Calculations with PBE, run in GPAW, can tell us at which biaxial strain in the (0001) plane the mean nearest-neighbour distance of AlGaSbAs (R3m) comes to 2.536 Å, within a tolerance of 0.002 Å. It helps to keep in mind that the calculations cover just -2, -1, 0, +1 and +2 %, and nothing beyond these settings.

Starting at 0 %, the calculation returns 2.547 Å. It is known that stretching a crystal usually moves its atoms apart. Because the result obtained so far is too high, the next run uses -2 %, and it yields 2.528 Å. A linear estimate from the last two runs puts the target near -1.2 %. The nearest setting we can use is -1 %, and it yields 2.537 Å. That result lies within the tolerance, and the search ends here, after three runs.